Setting the density of Si3Ge4Sn3 (Cm) by biaxial strain in the (001) plane

Using tblite 0.8.0 at the GFN1-xTB level, we searched for the biaxial strain in the (001) plane giving Si3Ge4Sn3 (Cm) a density of 4.92 g/cm³, within 0.01 g/cm³. Only -3, -2, -1 and 0 % can be used as settings for the runs.

We started at 0 %, which gives 4.78 g/cm³. The current value is too low. As stretching a crystal usually lowers its density, -2 % is the sensible next step, and it gives 4.87 g/cm³. Drawing a straight line through the last two results suggests about -3.1 %. The nearest setting we can use is -3 %, giving 4.92 g/cm³. That is within the tolerance of the target, so the search stops here.